Which of 11 crystals of four elements has a band gap of 6.51 eV, to within 0.20 eV? To answer this, candidates are calculated one after another with PBE0@PBE, using GPAW. The geometries were not relaxed in the present calculations. They had been relaxed earlier with r2SCAN. The table below gives the known mean atomic mass for every candidate.

```
candidate	structure	mean atomic mass (u)
HfZn4SiO8	I-4	42.58
Ba2YInSe5	Cmc2_1	97.03
La2YNbO7	Ama2	51.97
AlGa2Sb2As	Imm2	80.81
KAlGeO4	P31c	28.96
K6NbSbSe8	R3	67.56
Cd2HgTe2S	Imm2	118.78
GaAgSeS	I2_12_12_1	72.16
Mg2GeSn2O8	C2/m	37.43
Al2CdSO3	R-3m	35.20
Zn4SiGe3N8	P1	38.72
```

Earlier results for crystals of four elements show that those with a higher mean atomic mass mostly have a smaller band gap, and this guides the choice of candidates.

The search started from Al2CdSO3, for which the calculated band gap is 3.60 eV. Since the value falls short of the target, the next candidate was chosen with a lower mean atomic mass. This is KAlGeO4, at 28.96 u, and the result was 6.47 eV. The result matches the target of 6.51 eV, so this is the crystal that was looked for.